## Candidates among films that contain indium with a prescribed ionisation energy

Which of 11 films that contain indium has an ionisation energy of 5.01 eV, within 0.05 eV? The ionisation energy is calculated for one candidate at a time, with r2SCAN in VASP. For each candidate, the band gap had already been calculated. These values are collected in the table below.

```
candidate         crystal structure    film  band gap (eV)
In4AsP3(010)                     Cm   4.2 Å          2.242
InI(001)                       Cmcm   9.3 Å          2.077
In5Sb2P3(100)                  Imm2   8.6 Å          1.361
In3AsPN(010)                     Cm   6.1 Å          0.953
LiInO2(110)                I4_1/amd   6.1 Å          2.135
In3BiS6(010)                 P2_1/m   7.7 Å          1.645
In2SbAs(11-20)                 P3m1   6.7 Å          0.983
In3SbAsP(100)                  Imm2   8.7 Å          0.898
AlIn2AsP2(010)                   Cm  10.3 Å          1.382
AlGaInN3(001)                  P2_1   9.8 Å          2.010
AlInCu2O4(10-10)              P-3m1   5.3 Å          0.895
```

In the earlier results for films that contain indium, the ionisation energy was mostly higher for crystals whose band gap is larger. This trend guided the order in which candidates were examined.

The search begins with In3AsPN(010), which gives 5.24 eV.

A crystal with a smaller band gap is required, as the last value is too high. AlInCu2O4(10-10), whose band gap is 0.895 eV, yields 4.98 eV.

The target 5.01 eV is thereby met, so this crystal was taken as the one looked for.